We looked among 9 crystals of space group Pmm2 that contain palladium for one whose density of states near the Fermi level came to 0.815 states/eV per atom, within 0.020 states/eV per atom, calculating one candidate after another with PBE in GPAW 26.7.0. For each candidate, the mean nearest-neighbour distance was known from previous calculations. These values are collected in the following table.

| candidate | mean nearest-neighbour distance (Å) |
|---|---|
| In5PdSn2 | 3.00 |
| NiPdSiGe | 2.39 |
| Ag3Pd3Sn2 | 2.85 |
| FeCoPd2 | 2.63 |
| Fe3Pd5 | 2.65 |
| Ag5PdSn2 | 2.90 |
| Co2NiPd | 2.52 |
| ZrPd6Mo | 2.74 |
| Au5PdSn2 | 2.92 |

The choice of candidates drew on a pattern seen earlier in crystals of space group Pmm2 that contain palladium: where the mean nearest-neighbour distance was larger, the density of states near the Fermi level was mostly lower. The first candidate was In5PdSn2, with a density of states near the Fermi level of 0.432 states/eV per atom. The value was too low, pointing to a smaller mean nearest-neighbour distance. The next candidate, ZrPd6Mo with 2.74 Å, gave 0.701 states/eV per atom. The last two points, on a straight line, placed the target at a mean nearest-neighbour distance of about 2.63 Å. Among those left, FeCoPd2 with 2.63 Å came closest. Its result was 0.913 states/eV per atom. Fitting a straight line to the two latest results gave a mean nearest-neighbour distance of about 2.68 Å. The nearest remaining candidate, Fe3Pd5 with 2.65 Å, yielded 0.801 states/eV per atom. This crystal met the target, and the search ended there.